Finding the biaxial strain in the (110) plane that gives LaZn (CsCl type) a chosen density

The task is to find the biaxial strain in the (110) plane at which the density of LaZn (CsCl type) reaches 6.80 g/cm³, within 0.01 g/cm³. We answer this with PBEsol calculations in the unnamed code. In this workflow the setting can take the values -1.5, -1, -0.5 and 0 % and nothing in between.

At 0 %, the first calculation gives 6.75 g/cm³. The next run uses -1 %. It was chosen because the value so far is too low and because stretching a crystal usually lowers its density. The result is 6.85 g/cm³. The linear estimate from the last two runs is about -0.50 %, so the next run is at -0.5 %, the nearest available setting. It gives 6.80 g/cm³. Since this is close enough to 6.80 g/cm³, within the tolerance, no further runs are needed. The search took three runs in total.